Finding a target effective electron mass among crystals of three elements

Which of 12 crystals of three elements has an effective electron mass of 0.205 mₑ, within 0.030 mₑ? The effective electron mass is calculated for one candidate at a time with PW91 in Quantum ESPRESSO. All calculations start from structures that had been relaxed with PBEsol. Below is the band gap for every candidate. These values were calculated earlier.

```
candidate	band gap (eV)
GeSnO4 (Cmmm)	0.95
SiGeO4 (Cmmm)	3.09
TiSiC2 (P3m1)	1.18
LiAgCl2 (R-3m)	2.98
LiSbTe2 (R-3m)	0.73
La2SO2 (P-3m1)	3.09
ScInN2 (P3m1)	1.47
Li2CuCl3 (P-3m1)	2.46
LiAgH2 (R-3m)	0.66
PbZrO3 (P4mm)	2.24
Si2GeO6 (C222)	4.67
Cd3SeS2 (Cm)	0.87
```

The choice is guided by earlier results for crystals of three elements. In these, a larger band gap mostly comes with a larger effective electron mass. Starting with TiSiC2 gives 0.913 mₑ. Too high. LiSbTe2 is chosen next for its smaller band gap of 0.73 eV. The result is 0.155 mₑ. The result is below the target. The next candidate should have a larger band gap. GeSnO4, at 0.95 eV, gives 0.188 mₑ. This is within tolerance. The search ends with GeSnO4, at 0.188 mₑ, after three runs.